Finding the biaxial strain in the (001) plane that gives ZrO2 (P4_2/nmc) its target band gap

We look for the biaxial strain in the (001) plane that gives ZrO2 (P4_2/nmc) a band gap of 3.41 eV, to within 0.03 eV, using AM05 in Quantum ESPRESSO. We take structures that were relaxed beforehand with PBE, not with the method of these calculations. The only settings we can calculate are -1.5, 0, +1.5 and +3 %.

Starting point 0 %. Result: 3.96 eV. The result lies above the target. To find out which way to go, we run at -1.5 % and get 4.09 eV.

The last change takes us further off. A run at +3 %, on the other side, yields 3.39 eV. This is within the tolerance, so the search stops here.